# Which of the crystals with the Heusler structure has the wanted maximum zone-centre phonon frequency without LO shift

There are 11 crystals with the Heusler structure to choose from. The aim is a maximum zone-centre phonon frequency without LO shift of 265.7 cm⁻¹, within 8.0 cm⁻¹. Candidates are calculated one after the other with PBE in GPAW. For every candidate, the mean atomic mass is known beforehand. The following table gives it.

<table>
<tr><th>candidate</th><th>mean atomic mass (u)</th></tr>
<tr><td>RuWGe2</td><td>107.5</td></tr>
<tr><td>MnNi2Ge</td><td>61.2</td></tr>
<tr><td>Al2CoAu</td><td>77.5</td></tr>
<tr><td>Al2CoAg</td><td>55.2</td></tr>
<tr><td>ScAg2Au</td><td>114.4</td></tr>
<tr><td>RbKAu2</td><td>129.6</td></tr>
<tr><td>LiCdAg2</td><td>83.8</td></tr>
<tr><td>MnCo2Ge</td><td>61.4</td></tr>
<tr><td>ScGa2Au</td><td>95.3</td></tr>
<tr><td>Al2CoCu</td><td>44.1</td></tr>
<tr><td>RbTl2Bi</td><td>175.8</td></tr>
</table>

For crystals with the Heusler structure, earlier results link mean atomic mass and maximum zone-centre phonon frequency without LO shift. When the mean atomic mass is higher, the maximum zone-centre phonon frequency without LO shift is mostly lower. This guides the search.

The first candidate is RbKAu2. Its maximum zone-centre phonon frequency without LO shift comes out at 93.2 cm⁻¹. The value lies below the target. So the next candidate should have a lower mean atomic mass. We take Al2CoCu, whose mean atomic mass is 44.1 u. The result is 316.0 cm⁻¹. A straight line through the last two results puts the target at a mean atomic mass of about 63.4 u. Among the remaining candidates, MnCo2Ge comes nearest, at 61.4 u. It gives 268.4 cm⁻¹. The value meets the target of 265.7 cm⁻¹. The search ends with this crystal.